The task: find the pressure at which CdSe (zinc blende) has an elastic constant C11 of 68 GPa, give or take 1 GPa. Each trial is a PBEsol calculation run in Quantum ESPRESSO 7.5. Keep in mind that results can be obtained for 0, 1, 2, 3 and 4 GPa only, so those are the settings we can check.

As a starting point we take 3 GPa, which gives 75 GPa. Too high so far. To see which way the value moves, we make a second run at 2 GPa, which gives 72 GPa. Drawing a straight line through the last two points, we expect the target near 0.7 GPa. We run the closest setting, 1 GPa, and get 68 GPa. This is within the tolerance, so the search ends here.